Finding the pressure that gives Li8HfO6 (R-3) the wanted band gap

The target is a band gap of 5.636 eV for Li8HfO6 (R-3), within 0.009 eV, and the setting to be found is the pressure. All runs use PW91 in VASP 6.6.1. Before these calculations, the structures were relaxed with PBEsol. Only the settings 0, 3, 6, 9 and 12 GPa can be used for the calculations.

The first run, at 3 GPa, gives 5.546 eV. That is below the target, but one point does not tell which way to go. A run at 0 GPa gives 5.493 eV.

The straight line through the last two points crosses the target at about 8.1 GPa. Running at 9 GPa, the closest available setting, gives 5.634 eV. That result is close enough to 5.636 eV, and the search stops.